Screening films that contain tin for a target ionisation energy

This search covers 13 films that contain tin. The target is an ionisation energy of 5.156 eV, with a tolerance of 0.100 eV, and I calculate the candidates singly with r2SCAN in VASP. I start from earlier calculations, which give the band gap for every candidate:

```
candidate,crystal structure,film,band gap (eV)
SnSiO4(100),Pmn2_1,4.4 Å,0.28
Ge2SnO6(001),C2/c,7.9 Å,1.59
ZnSnO3(0001),R-3,18.7 Å,2.39
Ge2Sn(100),C2/m,"18.9 Å, H-capped",0.22
GeSn(10-10),wurtzite,"11.2 Å, H-capped",0.68
CdSnAs2(110),I-42d,8.6 Å,0.88
Si5Sn(010),Imm2,"17.8 Å, H-capped",0.72
SnPbO3(110),Cmcm,12.4 Å,2.16
GeSnTe2(010),Cm,8.6 Å,0.87
Si2GeSnC2(11-20),P3m1,3.5 Å,1.12
HfSnO4(100),Cmmm,10.2 Å,1.66
Zn2SnO4(010),Pbam,14.6 Å,1.94
Cs2SnCl6(111),Fm-3m,17.9 Å,3.31
```

To choose the next candidate, I relied on earlier results for films that contain tin: in these, a larger band gap mostly comes with a higher ionisation energy. First I calculated Zn2SnO4(010), and the ionisation energy is 6.376 eV. The value is above the target. I therefore chose Si2GeSnC2(11-20), with its smaller band gap of 1.12 eV, and got 5.220 eV. With this result, I have found the crystal I was looking for, after two runs.